**Looking through crystals that contain zinc for the band gap we are after**

Among 11 crystals that contain zinc, which one has a band gap close to 3.08 eV? We accept anything within 0.05 eV. Each run is a PBE0@PBE calculation in GPAW. The atoms were not relaxed in these runs. That step had been done before, with rev-vdW-DF2.

The mean atomic mass is available for all candidates. Here are the values:

```
candidate,mean atomic mass (u)
ZnSnTe2 (R3m),109.82
Zn5Ge3O8 (Cm),42.05
ZnGeO2 (P4mm),42.50
ZnSnO2 (P4/nmm),54.02
ZnSnO2 (Cm),54.02
ZnSnS2 (P-6m2),62.05
Zn5Sn3TeSe7 (Pm),85.21
ZnSnO2 (P4mm),54.02
ZnPbS2 (P-6m2),84.17
Zn3SnS4 (Pm),55.39
ZnGeO2 (C2/m),42.50
```

Earlier results give us a hint for crystals that contain zinc. Those with a higher mean atomic mass mostly have a smaller band gap. We let this guide the choice.

1. The search begins with Zn3SnS4. Its band gap is 3.01 eV.
2. The result is too low, so the next mean atomic mass should be lower. ZnSnO2 (P4/nmm) has 54.02 u. It gives 2.55 eV.
3. With ZnSnO2 (P4/nmm), we got further from the target. The rule of thumb did not hold here. The mean atomic mass clearly is not the whole story. We fell short. So we pick ZnGeO2 (P4mm), which has a lower mean atomic mass of 42.50 u. The result is 3.06 eV.

That result falls inside the tolerance. The search ends here with this crystal, after three runs.